We determine the biaxial strain in the (001) plane at which Ta3NbO10 (Cm) attains a minimum direct gap of 1.849 eV to within 0.030 eV, using vdW-DF3-opt2 in Quantum ESPRESSO. The crystal structures were relaxed beforehand with HSE06. Runs can be carried out only at -1.6, -0.8, 0, +0.8 and +1.6 %, with no intermediate settings.

The first run, at 0 %, gives 1.990 eV.

Too high, but a single point leaves the direction open, so a second run follows at -1.6 %. It yields 2.547 eV.

The last step went the wrong way, so +0.8 %, on the other side, is next. It gives 1.924 eV.

The step was too small, though correctly directed. The next run, at +1.6 %, gives 1.860 eV.

No further adjustment is required, as this result meets the tolerance.

The table below summarizes every run in chronological order.

| strain (%) | minimum direct gap (eV) |
|---|---|
| 0 | 1.990 |
| -1.6 | 2.547 |
| 0.8 | 1.924 |
| 1.6 | 1.860 |